## The effective electron mass of crystals that contain titanium: locating a chosen value

Here 12 crystals that contain titanium are searched for an effective electron mass of 0.7 mₑ, within 0.1 mₑ, with one candidate at a time calculated by r2SCAN in VASP.

Listed below is the minimum direct gap of each candidate, taken from earlier calculations.

```json
[
  {"candidate": "NaScHfTiO6", "structure": "F-43m", "minimum direct gap (eV)": 1.46},
  {"candidate": "RbScTi2O6", "structure": "I-42m", "minimum direct gap (eV)": 2.32},
  {"candidate": "BaTi2SnO7", "structure": "Imma", "minimum direct gap (eV)": 1.70},
  {"candidate": "Zr3TiO8", "structure": "I-42m", "minimum direct gap (eV)": 3.97},
  {"candidate": "Rb2NaTi2AgO6", "structure": "C2", "minimum direct gap (eV)": 2.85},
  {"candidate": "Ti3N2O3", "structure": "Cm", "minimum direct gap (eV)": 2.09},
  {"candidate": "KLaTi2O6", "structure": "I-42m", "minimum direct gap (eV)": 2.35},
  {"candidate": "HfTiSn2S8", "structure": "C2/m", "minimum direct gap (eV)": 0.52},
  {"candidate": "LaTiAlSnO6", "structure": "F-43m", "minimum direct gap (eV)": 2.35},
  {"candidate": "CdTiO3", "structure": "I4/mcm", "minimum direct gap (eV)": 2.34},
  {"candidate": "Zr2HfTiO8", "structure": "C222", "minimum direct gap (eV)": 3.43},
  {"candidate": "BaCaTi2O6", "structure": "Amm2", "minimum direct gap (eV)": 2.79}
]
```

Among crystals that contain titanium, a larger minimum direct gap has mostly gone with a larger effective electron mass in earlier results, and this guides the search.

The first candidate is LaTiAlSnO6, and its effective electron mass comes out as 1.5 mₑ.

Since the result is too high, the next candidate has a smaller minimum direct gap. This is NaScHfTiO6, at 1.46 eV, and it gives 0.8 mₑ.

Since this is within the tolerance of the target value, this crystal is the one that was looked for, found after two runs.